Runs with HSE03 in the unnamed plane-wave code search for the biaxial strain in the (100) plane that brings the minimum direct gap of BaSrHfTiO6 (Pmmm) to 3.758 eV, within 0.005 eV. Geometries were taken from PBEsol relaxations done before these calculations. At -2, -1, 0, +1 and +2 % a run is possible, and at no other setting.

Run one: 0 %, giving 3.780 eV. The value exceeds the target. To find the direction, a second run is made at +2 %. Result: 3.717 eV.

The last two results, joined by a straight line, point to about +0.7 %. At +1 %, the closest setting, the value is 3.757 eV. This lies within the tolerance. Done in three runs.

Below, each run from the text above appears in sequence.

| strain (%) | minimum direct gap (eV) |
|---|---|
| 0 | 3.780 |
| 2 | 3.717 |
| 1 | 3.757 |